The task was to find which of 11 crystals that contain hafnium had an elastic constant C13 of 113 GPa, within 4 GPa. The elastic constant C13 was calculated with r2SCAN in the unnamed plane-wave code for one candidate at a time. The table below gives the mean nearest-neighbour distance for each candidate, taken from calculations made earlier.

| candidate | mean nearest-neighbour distance (Å) |
|---|---|
| ZrHf2CN2 (P-3m1) | 2.2889 |
| HfTiCN (P4/mmm) | 2.2144 |
| Zr2HfN3 (P-3m1) | 2.2661 |
| HfTiN2 (P4/mmm) | 2.1974 |
| CaMgHf2P4 (P4/mmm) | 2.6669 |
| HfAl2 (P6/mmm) | 2.6979 |
| HfTi3Al2C2 (P3m1) | 2.3245 |
| Hf2TiC3 (P-3m1) | 2.2605 |
| ZrHfCO (P4/mmm) | 2.2925 |
| ZrHfSi2O8 (I-4m2) | 1.7071 |
| HfNb3N4 (P-6m2) | 2.2128 |

Among crystals that contain hafnium, earlier results indicated that the elastic constant C13 was mostly lower where the mean nearest-neighbour distance was larger. The search was guided by this.

The search began with HfTi3Al2C2. Its elastic constant C13 was calculated as 65 GPa. That was too low, so a crystal with a smaller mean nearest-neighbour distance came next: HfTiN2, whose mean nearest-neighbour distance was 2.1974 Å. It gave 124 GPa. From the last two results, a linear estimate pointed to a mean nearest-neighbour distance of about 2.2211 Å. Among the remaining candidates, HfTiCN was closest, with 2.2144 Å, and its result was 112 GPa. With this result close enough to 113 GPa, the search among the crystals was complete.